Which of the crystals that contain silicon came closest to the wanted volume per atom

In this example we had 14 crystals that contain silicon and wanted to find one with a volume per atom of 10.8 Å³, within 0.6 Å³. We calculated the volume per atom with MS2 in VASP, one candidate at a time.

For every candidate, the mean atomic mass was known in advance. It is given in the table below.

```
candidate     structure  mean atomic mass (u)
Zr4CoNi3Si4          Pm                 59.35
HfWSi4             F222                 79.11
ZrTaSiGe           Pmm2                 93.22
SiSn              P-3m1                 73.40
Si3N4            P6_3/m                 20.04
SiGe2Pb             R3m                 95.14
TaMoSi            P-62m                101.66
ZrTiSi4            F222                 41.91
Zr2HfSiO8          C2/m                 43.08
Nb3Si        Cu3Au type                 76.70
Ti2TaPtSi4         Pmmm                 73.01
WSi2             I4/mmm                 80.00
CoNi2WSi8          P2/m                 48.74
TiNbSiC             R3m                 45.22
```

From earlier results we knew that, for crystals that contain silicon, the volume per atom mostly rose with the mean atomic mass. So when we needed a larger volume per atom, we looked at candidates with a higher mean atomic mass.

Our first calculation was for ZrTaSiGe, which gave 17.1 Å³. We were above the target. Following the rule of thumb, we tried Zr4CoNi3Si4, whose mean atomic mass of 59.35 u is lower. The result was 14.6 Å³. Since the value was too high, the next candidate needed a lower mean atomic mass. We took ZrTiSi4 (41.91 u), which gave 15.3 Å³. The result for ZrTiSi4 moved away from the target, against the rule of thumb. So the mean atomic mass was not all that mattered. We continued the search. We were above the target. Following the rule of thumb, we tried Si3N4, whose mean atomic mass of 20.04 u is lower. The result was 10.4 Å³. That was close enough, and we had found the crystal we were after.